We want the pressure at which Al2SiO5 (P-1) has a volume per atom of 9.25 Å³. A deviation of up to 0.01 Å³ is acceptable. The calculations use PET-OMAD-S in UPET. The allowed settings are 0, 1.5, 3 and 4.5 GPa, and no others.

A first calculation at 1.5 GPa yields 9.17 Å³. Physics helps here: pressure lowers the volume per atom. The current value is too low. So we move to 0 GPa. Its result is 9.25 Å³. The result agrees with the target 9.25 Å³ within the tolerance. We stop after two runs.